Goal: a density of 10.81 g/cm³, within 0.20 g/cm³, among 12 crystals that contain silicon. One candidate per run, calculated with optB88-vdW in SIESTA. The mean atomic mass is available for all candidates beforehand:

| candidate | structure | mean atomic mass (u) |
|---|---|---|
| Si3Ge | Fmm2 | 39.2 |
| SiPbCl6 | P312 | 56.0 |
| Si3P4 | P6_3/m | 29.7 |
| TiSi2 | Fddd | 34.7 |
| Mg2SiO4 | spinel | 20.1 |
| PtSiSnC | P3m1 | 88.5 |
| CoNiPd2Si4 | P2_1/m | 55.4 |
| WMoSi4 | Cmme | 65.4 |
| LaSiO | R-3m | 61.0 |
| NiPt3Si3Ge | Pm | 100.1 |
| NiSi2 | fluorite | 38.3 |
| NiPdRuSi6 | Imm2 | 48.3 |

Earlier results for crystals that contain silicon indicate that those with a higher mean atomic mass mostly have a higher density, and the search uses this. Run 1: WMoSi4, giving 7.76 g/cm³. To raise the result, PtSiSnC is tried, with a higher mean atomic mass of 88.5 u. It gives 8.69 g/cm³. This is too low, so the next candidate has a higher mean atomic mass: NiPt3Si3Ge, with 100.1 u. It gives 10.86 g/cm³. This is the crystal being looked for. The search ends after three runs.